Aim of this series: pick out, from 12 crystals of four elements, a crystal with a density of 8.53 g/cm³ within 0.20 g/cm³, calculating one candidate at a time with PET-OMAD-S in UPET.

Listed below is the mean atomic mass of each candidate, known in advance.

\begin{tabular}{lrr}
\hline
candidate & structure & mean atomic mass (u) \\
\hline
Ta2Nb2AsP3 & C2 & 89.44 \\
AlGaCu10Hg4 & Cmmm & 95.91 \\
Ga2In5As6N & R3m & 84.08 \\
ZnBeTeSe & Ima2 & 70.24 \\
CuAg2PS4 & I-4 & 54.81 \\
GeSnPb3C3 & P3m1 & 106.12 \\
KAlSiO4 & P6\_3 & 22.59 \\
Y2Al2SiGe & C2/m & 55.42 \\
CdCu2SnSe4 & I-42m & 84.26 \\
TaW3Si7Ge & Cm & 83.47 \\
HfTiNbN3 & P3m1 & 60.21 \\
NbMoCN & P3m1 & 53.72 \\
\hline
\end{tabular}

For crystals of four elements, earlier results showed mean atomic mass and density rising together: where the mean atomic mass was higher, the density was mostly higher as well. The candidates were chosen accordingly.

The search began with HfTiNbN3. Result: 9.60 g/cm³.

The last result was above the target. Next was NbMoCN, chosen for its lower mean atomic mass of 53.72 u, and it gave 8.54 g/cm³.

Its result lay within the tolerance, so this was the crystal looked for. The search ended after two runs.